### Search over share of Ti replaced by Hf for a wanted lattice parameter a of TiNiSi (half-Heusler)

What share of Ti replaced by Hf brings the lattice parameter a of TiNiSi (half-Heusler) to 5.604 Å, within 0.010 Å? This was settled by calculations with MACE-MPA-0, using MACE 0.3.16. The settings at which runs are possible are limited to 0, 25, 50, 75 and 100 %.

The first run, at 50 %, gave 5.671 Å.

Too high a value was obtained, and one run does not show which way to go. A second run at 100 % gave 5.766 Å.

By a linear estimate through the last two runs, about 15 % would be needed. At 25 %, the nearest setting available, 5.624 Å was obtained.

Going further in the same direction, a run at 0 % was made, giving 5.575 Å.

The search ended without a suitable setting. The results for 0 % and 25 %, which are neighbours among the available settings, enclose the target of 5.604 Å, yet both lie outside the tolerance. 25 % comes closest, at 5.624 Å, and linear interpolation between the two gives about 15 % for the target.